The question is at which strain along [110] under uniaxial stress the volume per atom of NaIO4 (I4_1/a) comes to 12.871 Å³ to within 0.010 Å³. It is answered by calculations with LDA in the unnamed code. The available settings are limited to -2.4, -1.2, 0, +1.2 and +2.4 %, and each run uses one of these.

Starting at 0 %, the calculation yields 12.809 Å³. At this stage the result is too low, and stretching a crystal usually gives it more volume. Setting +1.2 % is therefore run next. It gives 12.876 Å³.

The value is within the tolerance, which ends the search after two runs. Exactly 12.871 Å³ would, by interpolation, correspond to about +1.11 %.